Calculations with PBEsol, run in VASP, are used to find the strain along [0001] under uniaxial stress at which GaAlN2 (P3m1) has a minimum direct gap of 2.672 eV to within 0.020 eV. The choice of setting is confined to -1, 0, +1 and +2 %.

A first run at 0 % yields 2.729 eV. Too high, but a single run cannot show which way to go. A second run at +2 % gives 2.537 eV.

From the last two runs, a linear estimate places the target at roughly +0.6 %. The run at +1 %, the nearest setting, yields 2.637 eV. Neither 0 % nor +1 %, adjacent among the available settings, lands within the tolerance of the target value, though 2.672 eV lies between their results. Closest: +1 %, giving 2.637 eV. Interpolating linearly gives roughly +0.6 %.